To find which of 11 films that contain scandium had a band gap of 1.18 eV (tolerance 0.10 eV), I calculated the band gap candidate by candidate using Quantum ESPRESSO with PBEsol. The table below lists the mean nearest-neighbour distance of each candidate, taken from earlier calculations.

```
candidate       crystal structure                     film  mean nearest-neighbour distance (Å)
Sc3AlN4(010)                 C2/m                    7.7 Å                                2.034
ScNbSi4(110)                 F222                    6.4 Å                                2.468
ScInN2(100)                  C2/m                    4.8 Å                                2.095
YSc4N5(100)                  I4/m                    3.6 Å                                2.089
Sc2ZnPb(110)               P4/mmm                    9.8 Å                                2.906
ScGaInN3(001)                   –  10 Å, Ga at the surface                                2.101
Sc2BiBrO4(101)             P4/mmm                    3.6 Å                                2.086
Sc2InN3(010)                 Immm                    9.1 Å                                2.210
Sc2GeTe4(100)               I-4m2                    5.8 Å                                2.757
NaScSi2O6(001)               C2/c                   10.3 Å                                1.703
Sc3In2N5(100)                C2/m                   14.0 Å                                2.136
```

In earlier results for films that contain scandium, the band gap was mostly smaller when the mean nearest-neighbour distance was larger, which I used to pick the next candidate.

The first candidate was Sc2BiBrO4(101), and its band gap came out as 2.40 eV. That was too high, so I took a crystal with a larger mean nearest-neighbour distance next: ScNbSi4(110), with a mean nearest-neighbour distance of 2.468 Å. It gave 0.00 eV. Joining the last two results with a straight line gave about 2.280 Å for the mean nearest-neighbour distance needed. I picked Sc2InN3(010) (2.210 Å), the nearest one left, and got 1.14 eV. That matched the target of 1.18 eV within the tolerance, which made this crystal the answer.